### Finding the strain along [110] under uniaxial stress that gives CdSiP2 (I-42d) a chosen volume per atom

This page records a search for the strain along [110] under uniaxial stress at which the volume per atom of CdSiP2 (I-42d) comes to 21.13 Å³, with a tolerance of 0.01 Å³. All runs use r2SCAN in the unnamed plane-wave code. The runs are restricted to -2.4, -1.6, -0.8 and 0 %. No other settings can be used.

At 0 %, the first value obtained is 21.24 Å³. The value so far is too high. Since stretching a crystal usually gives it more volume, the next run moves to -0.8 %, which gives 21.17 Å³.

A straight line through the last two runs reaches the target at about -1.26 %. The nearest available setting is -1.6 %, which gives 21.10 Å³. No setting meets the tolerance. The target of 21.13 Å³ lies between the results for -1.6 % and -0.8 %, which are neighbours among the available settings, but neither is close enough. The nearer of the two is -1.6 %, at 21.10 Å³. A straight line between the two results reaches the target at about -1.26 %.